The question is which of 12 crystals that contain hydrogen has a density of 5.46 g/cm³, within 0.10 g/cm³. The density is calculated one candidate at a time with PBE in VASP 6.6.1.

The following table gives the mean atomic mass of all candidates. These values were available before the search.

```
candidate  structure  mean atomic mass (u)
BaGaSnH         P3m1                    82
NbH2        fluorite                    32
ZnAgP2HO7        P-1                    29
Li4AsH        I4_1/a                    17
CsKH4SO5          Cm                    24
MgH4Cl2O2       C2/m                    15
RbNaH2O2          Pm                    24
LaH3O3        P6_3/m                    27
NaCuH2O2       P-4m2                    20
TiCrH           Amm2                    34
Li2HIO          Pnma                    32
Sc2GaH9        P-3m1                    14
```

Among crystals that contain hydrogen, a higher mean atomic mass mostly goes with a higher density. The search uses this rule to choose the next candidate.

We start with NaCuH2O2. The calculation gives 3.24 g/cm³. The target is higher than this result. A candidate with a higher mean atomic mass is therefore chosen. TiCrH, at 34 u, gives 5.52 g/cm³. The tolerance is met by this crystal. The search took two runs in total.